The task here is to find the thickness of a film with (110) faces at which the density of states near the Fermi level of Sc2Ta2GaAs (F222) comes to 0.540 states/eV per atom, within 0.010 states/eV per atom. We answer it by calculation with r2SCAN in the unnamed code. For this question the available settings are 4.5, 6.8, 9.1 and 11.4 Å, and the answer must be drawn from among them.

Starting at 4.5 Å, we find 0.732 states/eV per atom.

The first run used a setting at one end of the available range, and its value came out too high. Only the settings on one side of it therefore remain, and the next is 6.8 Å, which gives 0.649 states/eV per atom.

The last step went the right way but not far enough, so the next run is made further on, at 9.1 Å. It gives 0.538 states/eV per atom.

That is within the tolerance, and the search stops here.